## Finding a match for a given change in volume per atom in lead-doped crystals

Task: find which of 11 lead-doped crystals has a change in volume per atom of 6.753 %, within 0.200 %. The change in volume per atom is calculated for one candidate at a time, with PBE in the unnamed plane-wave code.

From earlier calculations, the distance to the site's neighbours of every candidate is known. It is listed below.

```
candidate    crystal structure                      defect  mean distance to neighbours (Å)
Y2ScInN4                 I-4m2  Pb-doped, cell of 32 atoms                             2.48
Nb6AlSiC4                P-6m2  Pb-doped, cell of 48 atoms                             3.05
HfTi4N5                   R-3m  Pb-doped, cell of 40 atoms                             2.40
ZrCo6Ge6                P6/mmm  Pb-doped, cell of 39 atoms                             2.58
Ga2In3P5                   R3m  Pb-doped, cell of 30 atoms                             2.68
HfTiN2                    Pmmn  Pb-doped, cell of 32 atoms                             2.42
AlIn5As6                    Cm  Pb-doped, cell of 24 atoms                             2.79
Ti6CN5                    Cmmm  Pb-doped, cell of 24 atoms                             2.34
Al2Ga3SbAs4                R3m  Pb-doped, cell of 30 atoms                             2.78
NaLiAg2O2                 C2/c  Pb-doped, cell of 24 atoms                             2.50
InP                   wurtzite  Pb-doped, cell of 36 atoms                             2.71
```

Earlier results for lead-doped crystals show that a larger distance to the site's neighbours mostly goes with a smaller change in volume per atom. This guides the choice.

First candidate: Pb-doped Ga2In3P5. Its change in volume per atom is 1.873 %.

The result is below target. We move to a smaller distance to the site's neighbours and pick Pb-doped Ti6CN5 (2.34 Å). Result: 6.667 %.

This is the crystal in question, and the search is done.